To find the biaxial strain in the (001) plane that brings the density of BaBiO3 (C2/m) to 8.093 g/cm³, within a tolerance of 0.020 g/cm³, a sequence of PET-OMAD-S calculations was run with UPET 0.3.1. Because runs can be performed only at -1.5, 0, +1.5 and +3 %, the discussion that follows is confined to these settings.

Starting at 0 %, one obtains 7.979 g/cm³.

The result so far was too low, and since stretching a crystal usually lowers its density, the next run used -1.5 %, which gave 8.100 g/cm³.

This lies within the tolerance, and the search ended there.

Between the calculated settings, exactly 8.093 g/cm³ would correspond to roughly -1.41 %.